The question here is at which share of Cl replaced by Br the mean nearest-neighbour distance of CuCl2 (single layer) reaches 2.2605 Å, within 0.0060 Å. We answer it with PBEsol calculations in the unnamed code. The list of possible settings is short: 0, 25, 50, 75 and 100 %. Nothing outside that list can be run.

A first run at 50 % gives 2.2960 Å.

That is too high, and from one run we can't tell which way to go. So we try 75 % as well, which gives 2.3212 Å.

If we draw a straight line through the last two points, it hits the target near 15 %. So we run at 25 %, the closest available setting, and get 2.2761 Å.

A straight line through the two most recent points crosses the target at about 8 %. Running at the nearest setting, 0 %, gives 2.2575 Å.

This result is close enough to the target of 2.2605 Å, which ends the search.